**Locating the strain along [100] under uniaxial stress at which TiTaNb2C4 (P2/m) reaches the wanted density**

This search fixes the strain along [100] under uniaxial stress for which TiTaNb2C4 (P2/m) reaches a density of 8.73 g/cm³, give or take 0.01 g/cm³. Calculations: PBE, VASP. We can run the calculations only at 0, +1.5, +3 and +4.5 %.

The run at +1.5 % gives 8.66 g/cm³.

So far the value is too low, and stretching a crystal usually lowers its density. This points to 0 % as the next setting. It gives 8.73 g/cm³.

That is within the tolerance. The search takes two runs in total.